At which share of Th replaced by Sc does the density of Th (fcc) come to 8.44 g/cm³? The tolerance is 0.30 g/cm³. To answer this, I ran PBEsol calculations in the unnamed plane-wave code. The calculations can only be done at 0, 25, 50 and 75 %.

The first calculation is at 0 %. The result is 12.65 g/cm³. A value above the target at the end of the range leaves only one direction open. The run with 25 % comes next and gives 10.59 g/cm³. A straight line through the last two runs reaches the target at about 51 %. The nearest available setting is 50 %. It gives 8.47 g/cm³. This is within the tolerance. The search is complete.